## RbTiPBr2 (P-6m2): finding the share of Rb replaced by K that gives a chosen mean nearest-neighbour distance

This section determines the share of Rb replaced by K at which RbTiPBr2 (P-6m2) attains a mean nearest-neighbour distance of 2.6207 Å, with a tolerance of 0.0006 Å. All runs use PBEsol in VASP. The settings open to calculation are 0, 33.3, 66.7 and 100 %.

At 66.7 %, the calculation yields 2.6220 Å.

The first result is too high. A second run at 100 % is needed to see the trend, and it gives 2.6205 Å. This meets the target of 2.6207 Å within the tolerance. The search stops after two runs.